## Searching among films that contain tungsten for a crystal with a chosen density of states near the Fermi level

Target for this search: a density of states near the Fermi level of 1.155 states/eV per atom, within 0.040 states/eV per atom, among 14 films that contain tungsten. Candidates are calculated in turn with PBEsol in GPAW 26.7.0. From earlier calculations, mean nearest-neighbour distance is already known for each candidate:

| candidate | crystal structure | film | mean nearest-neighbour distance (Å) |
|---|---|---|---|
| WMoSi4(110) | P4/mmm | 4.5 Å | 2.520 |
| WSiC2(11-20) | P3m1 | 7.7 Å | 1.891 |
| VW(010) | Cmmm | 6.6 Å | 2.614 |
| Rb2WCl6(111) | Fm-3m | 17.0 Å | 2.600 |
| WC(001) | Cmcm | 7.4 Å | 2.041 |
| WMo(100) | Cmmm | 7.9 Å | 2.641 |
| W2Mo7(111) | – | 8 Å, W at the surface | 2.553 |
| Hf3Nb2W5C5(11-20) | – | 8 Å, Nb at the surface | 2.097 |
| WMo2C3(010) | Cm | 8.7 Å | 2.115 |
| Ta2VW3(010) | Cmmm | 4.5 Å | 2.622 |
| Cs2WCl6(110) | – | 7 Å, Cl at the surface | 2.608 |
| WP(11-20) | WC type | 11.3 Å | 2.424 |
| NbAl6W(010) | C2/m | 5.8 Å | 2.646 |
| Co3W(0001) | P6_3/mmc | 8.1 Å | 2.435 |

Among films that contain tungsten, a larger mean nearest-neighbour distance has mostly gone with a higher density of states near the Fermi level in earlier results, and the choice here follows this. The first candidate is Hf3Nb2W5C5(11-20), with a density of states near the Fermi level of 0.614 states/eV per atom. Since the result is too low, Co3W(0001) is chosen next for its larger mean nearest-neighbour distance of 2.435 Å, and it gives 0.965 states/eV per atom. Too low. Next is Rb2WCl6(111), whose mean nearest-neighbour distance of 2.600 Å is larger, with a result of 1.195 states/eV per atom. With this result the crystal that was looked for has been found.